Finding the biaxial strain in the (0001) plane at which the volume per atom of KNbO3 (R3m) is 13.449 Å³, within 0.040 Å³, took several LAK calculations in VASP 6.6.1, which I describe below. Runs are possible only at -2, -1, 0, +1 and +2 %, so that is the set of settings to choose from.

At -2 %, the first calculation came out at 13.250 Å³.

Since the value was too low and stretching a crystal usually gives it more volume, the sensible next step was 0 %. It gave 13.621 Å³.

A straight line through the last two runs reaches the target at about -0.9 %, and the nearest setting available is -1 %, which gave 13.431 Å³.

Since this lies within the tolerance, the search was complete after three runs.